**Matching the volume per atom of AlIr (CsCl type) to a target by changing the pressure**

We search for the pressure that brings the volume per atom of AlIr (CsCl type) to 12.900 Å³ ± 0.020 Å³. All runs use PBEsol in VASP. Runs are possible only at 0, 2.5, 5 and 10 GPa.

The first run, at 0 GPa, gives 13.372 Å³. The value so far is too high. Since pressure lowers the volume per atom, the next setting is 5 GPa. It gives 13.118 Å³. A straight line through the last two runs reaches the target at about 9.3 GPa. The nearest available setting is 10 GPa. It gives 12.888 Å³. That is close enough to 12.900 Å³. No further runs are needed.